### Target density for LiAuH2S2 (Pm): search over pressure

The pressure is sought at which LiAuH2S2 (Pm) has a density of 6.333 g/cm³, to within 0.080 g/cm³. The density is calculated with PBEsol using GPAW. Calculations are available only at the following settings: 0, 3, 6, 9 and 12 GPa.

Starting at 0 GPa, the calculation returns 4.787 g/cm³. It is known that pressure raises the density. As the value was too low, the search moved to 6 GPa, and the result was 5.834 g/cm³.

From a straight line through the two latest runs, the target lies at about 8.9 GPa. The nearest setting available is 9 GPa. It gives 6.108 g/cm³. A linear estimate based on the last two runs points to about 11.5 GPa, and the nearest available setting, 12 GPa, yields 6.344 g/cm³. The deviation from the target is within the tolerance. The search therefore ends.